Finding a crystal with a set substitution energy among point defects in crystals that contain tantalum

To find which of 13 point defects in crystals that contain tantalum reaches a substitution energy of -1.8 eV within 0.2 eV, we ran PET-OMAD-S calculations in UPET, one candidate at a time.

Earlier calculations had given the change in volume per atom for every candidate, as shown in the following table.

```
candidate	crystal structure	defect	change in volume (%)
YTaC2	R-3m	Zr-doped, cell of 28 atoms	1.308
TiTaC2	P4/mmm	Nb-doped, cell of 32 atoms	0.068
TaSiC2	R3m	N-doped, cell of 28 atoms	-0.891
TaNbMo4P6	Cm	Sb-doped, cell of 24 atoms	3.015
Ta2WMoC4	Amm2	N-doped, cell of 24 atoms	-0.493
Ta6GeSn	Pm-3	Si-doped, cell of 32 atoms	-0.311
TaNbVC3	P3m1	Hf-doped, cell of 24 atoms	0.852
ScTaC2	R-3m	Zr-doped, cell of 28 atoms	1.372
TaNbO5	Pm	Mo-doped, cell of 28 atoms	-0.707
NaLiTa2O6	R3	Mg-doped, cell of 40 atoms	-1.504
Zr2TaSiC4	P3m1	Ga-doped, cell of 32 atoms	0.998
Ti3TaSi4	Pmmm	Sc-doped, cell of 32 atoms	1.044
HfTaNb2C4	P4/mmm	Sn-doped, cell of 32 atoms	1.232
```

Among point defects in crystals that contain tantalum, a larger change in volume per atom had mostly gone with a higher substitution energy in earlier results, and we chose candidates accordingly.

For Sc-doped Ti3TaSi4, the first candidate, the result was 0.3 eV. This was too high, so a crystal with a smaller change in volume per atom came next: N-doped Ta2WMoC4, whose change in volume per atom is -0.493 %. It gave -1.9 eV. It was within the tolerance, so this crystal was the one sought and the search stopped.